Which of these 16 crystals of 5 elements has a Debye temperature of 274.7 K, within 20.0 K? To answer that, the candidates were calculated one at a time with MACE-MPA-0 in MACE 0.3.16.

Here is the mean nearest-neighbour distance of each candidate, taken from earlier calculations:

```
candidate       structure  mean nearest-neighbour distance (Å)
Na2Li2Ta3NbO12         R3                                 1.99
ZrHfSiGeO8            I-4                                 1.80
Li4Ge3SnN4O4           P1                                 1.86
Al3B3SbP2N3          P31m                                 1.79
Ni2PdPtSi2Ge2          Pm                                 2.37
Mg5ZnAl3GaO12          Cm                                 1.95
Li4TaNb2BiO12          R3                                 1.98
La3Y3TaNbSe14          P1                                 2.70
MgGa2In2CdO8           Cm                                 2.03
CsRbNa4B2O6          Pmm2                                 1.90
Zn3CdSiSnO8           R3m                                 1.91
Cs2K3CuTeO2         P-4m2                                 2.62
YMn6SiGe2Sn3        P-6m2                                 2.64
Al2GaIn3As4P2          C2                                 2.50
Na2AlInSi4O12          C2                                 1.75
Si2Ge2SN4O             Cm                                 1.79
```

The choice is guided by earlier results for crystals of 5 elements: in those, a larger mean nearest-neighbour distance mostly came with a lower Debye temperature.

1. The first candidate is ZrHfSiGeO8, and its Debye temperature comes out at 564.7 K.
2. The value is too high. Going to a larger mean nearest-neighbour distance leads to Al2GaIn3As4P2 at 2.50 Å, which gives 283.7 K.

This crystal is the answer, since its result is within the tolerance of the target.